## Selecting from crystals that contain phosphorus by bulk modulus

Which of 14 crystals that contain phosphorus has a bulk modulus of 227.04 GPa, to within 7.00 GPa? We calculate the bulk modulus with SevenNet-l3i5 in SevenNet, one candidate at a time.

For each candidate, the table lists the mean nearest-neighbour distance from earlier calculations.

```
candidate,structure,mean nearest-neighbour distance (Å)
Ta2VWP4,P3m1,2.47
AlInAsP,P3m1,2.47
MnCo2WP2,Pmn2_1,2.27
Ga4In4SbAs6P,Pm,2.55
In2Pd3PCl,R3m,2.47
In5As4P,Cm,2.64
Cd2SiSnP4,I-4,2.38
Ba2Sr2P2O,I4/mmm,2.82
Ga5As4P,R3m,2.45
Th2AsPTe2,P-4m2,3.08
Mg2SnPI3,P4/mmm,2.93
Ga3AsP2,P3m1,2.40
Ga4In2Sb3As2P,Pm,2.56
Al2Ga3As4P,R3m,2.45
```

Earlier results for crystals that contain phosphorus show that those with a larger mean nearest-neighbour distance mostly have a lower bulk modulus. We use this to guide the choice. The first candidate is Al2Ga3As4P, and its bulk modulus comes out as 63.31 GPa. Since we are below the target, we choose a crystal with a smaller mean nearest-neighbour distance. MnCo2WP2, at 2.27 Å, gives 226.78 GPa. This crystal meets the requirement, which completes the search.